### Searching among crystals of three elements for a chosen Debye temperature

The question here is which of 12 crystals of three elements has a Debye temperature of 429.85 K, to within 20.00 K. I calculated the Debye temperature of the candidates one after another with SG4, using VASP. The mean atomic mass of each candidate is already known and is listed in the table below.

| candidate | mean atomic mass (u) |
|---|---|
| Ba2Cu2O3 (C2/m) | 64.2 |
| Ga2TeSe2 (I4_1md) | 85.0 |
| Ga2TeS2 (I4_1md) | 66.2 |
| AlIn3O4 (Amm2) | 54.4 |
| Hg3PbTe4 (P-43m) | 164.9 |
| Ga2In5N7 (R3m) | 58.0 |
| Hg2SeS (P-4m2) | 128.1 |
| MgAl2O4 (spinel) | 20.3 |
| MgGeN2 (I-42d) | 31.2 |
| Sc2GaCu (P4/mmm) | 55.8 |
| Ga2In5Sb7 (R3m) | 111.8 |
| Sc2ZnGa (P4/mmm) | 56.3 |

For crystals of three elements, previous results indicate that the Debye temperature is mostly lower when the mean atomic mass is higher. This guided my selection. I began with Ba2Cu2O3 and found a Debye temperature of 224.16 K. Since the result is below the target, the next candidate was MgAl2O4, with a lower mean atomic mass of 20.3 u. This gave 822.70 K. A straight line through the last two results puts the target at a mean atomic mass of about 49.1 u. Of the remaining candidates, AlIn3O4 comes closest, at 54.4 u, and it gave 269.69 K. That is too low. Moving to a lower mean atomic mass, I calculated MgGeN2, whose mean atomic mass is 31.2 u, and found 611.86 K. After four runs, the search ends without a match. The results so far, together with the rule that guided the search, place the wanted crystal at a mean atomic mass between 31.2 u and 54.4 u, yet none of the untried candidates falls in that interval. The closest value I obtained was 269.69 K, for AlIn3O4.